A search among crystals that contain boron for a crystal with a given density

The density of 9 crystals that contain boron is to be calculated with MACE-MPA-0 in MACE 0.3.16, one candidate at a time, until one meets 7.9 g/cm³ within 0.2 g/cm³. For each candidate, the mean atomic mass is already available, as shown in the following table.

```
candidate  structure  mean atomic mass (u)
B3AsPN            Cm                 25.39
Be3B2O6     P4_2/mnm                 13.15
LuFeBC          P4mm                 63.41
Co8BC3          C2/m                 43.19
ReB         I4_1/amd                 98.51
TiHgB2O6         R-3                 36.61
Sc2B2S5O          C2                 28.78
AlB5N6            Cm                 13.76
MnCoNi2B2       Fmm2                 42.15
```

Since earlier results for crystals that contain boron show a higher mean atomic mass mostly accompanying a higher density, the search among them relied on this tendency.

Starting with Be3B2O6, the calculated density is 3.1 g/cm³.

The value falls short of the target, so the next candidate has a higher mean atomic mass. This is Co8BC3, with 43.19 u, and it gives 7.8 g/cm³.

Since this result lies within the tolerance, the crystal is the one sought, and no further candidates were needed.